Using VASP with PBE, we search for the thickness of a film with (11-20) faces at which the electron affinity of ZnSiN2 (P3m1) equals 4.452 eV to within 0.020 eV. The settings open to us are limited to 4.6, 7.7, 10.7 and 13.8 Å, so only these can be considered.

At 13.8 Å, the first calculation yields 4.088 eV. Since the first run sat at an extreme setting and gave too low a value, only one direction is left to search. The next run used 10.7 Å. It gave 4.093 eV. We moved in the right direction but did not go far enough. The next run is at 7.7 Å, further on, and gives 4.138 eV. The direction was right, but the target is not yet reached. Going on to 4.6 Å, we obtain 4.447 eV. Since this falls within the tolerance, the search ends after four runs.